Calculations with r2SCAN in VASP are used to determine the biaxial strain in the (0001) plane at which the density of Ru (hcp) comes to 12.13 g/cm³, within a tolerance of 0.02 g/cm³. A run is possible at each of 0, +0.75, +1.5 and +2.25 %, and these are the only settings we can use.

A first calculation at +2.25 % returns 12.01 g/cm³. The result up to this point is too low. It is known that stretching a crystal usually lowers its density, so the setting has to be shifted accordingly, and with +0.75 % the calculation gives 12.26 g/cm³. Drawing a straight line through the two latest results, we expect the target near +1.53 %. We therefore run at +1.5 %, the closest setting available, and obtain 12.14 g/cm³. This meets the target of 12.13 g/cm³ within the tolerance, and so the search is finished.